# A crystal with a target volume per atom among crystals of space group Pn-3m

A volume per atom of 9.82 Å³, within 2.00 Å³, is the target. The 14 candidates are crystals of space group Pn-3m, and each is calculated individually with PBE in the unnamed plane-wave code.

The table below gives the known mean atomic mass for every candidate.

```
candidate  mean atomic mass (u)
Li3O2                      10.6
Ga2H                       46.8
KI2                        97.6
Pt2Te                     172.6
Tl2Ge                     160.5
Sb2S                       91.9
AlO2                       19.7
MoSb2                     113.2
TeS2                       63.9
B2Te                       49.7
Cd2S                       85.6
Y2N                        63.9
Ca2Hf                      86.2
Cu2O                       47.7
```

Earlier results for crystals of space group Pn-3m point to a relation between mean atomic mass and volume per atom. A higher mean atomic mass mostly comes with a larger volume per atom. The search is guided by this relation.

The first candidate is KI2. Its volume per atom comes out as 81.45 Å³. Since the result is too high, Li3O2 is chosen next for its lower mean atomic mass of 10.6 u. It yields 9.48 Å³. The result meets the target of 9.82 Å³ within the tolerance. This crystal is the one sought, and the search ends after two runs.